# Exercise: screening crystals of space group Cmcm for a target effective hole mass

There are 9 candidates, all of them crystals of space group Cmcm. We want one with an effective hole mass of 2.27 mₑ, accurate to 0.07 mₑ. The calculations use r2SCAN, run in GPAW.

For each candidate, the band gap is known from earlier work. We list them here.

```
candidate  band gap (eV)
TlCu2Br3             2.1
CsAgO                1.6
NaBBr4               4.9
ZrAl2O5              5.3
KAuSe                2.2
CsRbPt3S4            1.7
NaMgF3               7.9
TlBr                 2.5
AlIn3Te4             0.5
```

Earlier results for crystals of space group Cmcm show a trend. Those with a larger band gap mostly have a larger effective hole mass. We use this to guide the choice.

The search begins with CsRbPt3S4, which gives 1.22 mₑ.

That value is too low. A larger band gap should help, so we try ZrAl2O5 (5.3 eV). The result is 1.18 mₑ.

The rule of thumb fails for ZrAl2O5. Its result lies further from the target. The band gap is only a rough guide, and we continue. We are below the target. We therefore move to a larger band gap. The candidate NaMgF3 has 7.9 eV and gives 2.23 mₑ.

The tolerance is met. We have found the crystal after three runs.